The task is to find which of 15 crystals that contain scandium has a minimum direct gap of 1.491 eV, within 0.100 eV. We calculate the minimum direct gap for one candidate at a time with r2SCAN in VASP. The table below lists the formation energy of each candidate, taken from earlier calculations.

| candidate | formation energy (eV/atom) |
|---|---|
| RbScHf2O6 (Amm2) | -3.4274 |
| Sc2AlInN4 (I-4m2) | -1.3172 |
| Ba2ScTaO6 (Fm-3m) | -3.5080 |
| YScN2 (R-3m) | -2.0670 |
| Sc2InN3 (Immm) | -1.4256 |
| YScAl2N4 (C2/m) | -1.6148 |
| YSc2In2N5 (Imm2) | -1.2205 |
| Na2LiScCl6 (Fm-3m) | -2.1181 |
| ScGaO3 (C2/m) | -2.9088 |
| ScAgF4 (R-3m) | -3.1886 |
| YScGaN3 (P3m1) | -1.3886 |
| ScInCd2O5 (P6_3/mmc) | -2.0251 |
| ScAl2GaO6 (P-3m1) | -3.1386 |
| Na3Sc3Ga2N6 (P-6) | -0.7177 |
| LaScAl2O6 (Fm-3m) | -3.4215 |

Within crystals that contain scandium, earlier results link the two properties. Crystals with a higher formation energy mostly have a smaller minimum direct gap, and we pick the next candidate with this in mind.

We start with RbScHf2O6, which gives 4.147 eV. That is too high, so we move to a crystal with a higher formation energy: Sc2InN3, at -1.4256 eV/atom. It gives 2.083 eV. The last two results give a linear estimate of about -0.8514 eV/atom for the formation energy. Of the crystals still left, Na3Sc3Ga2N6 is closest at -0.7177 eV/atom. Its result is 0.434 eV. A linear estimate from the last two results points to a formation energy of roughly -1.1715 eV/atom. The closest candidate left is YSc2In2N5, at -1.2205 eV/atom, which gives 1.423 eV. This is the crystal we were looking for, so the search stops here.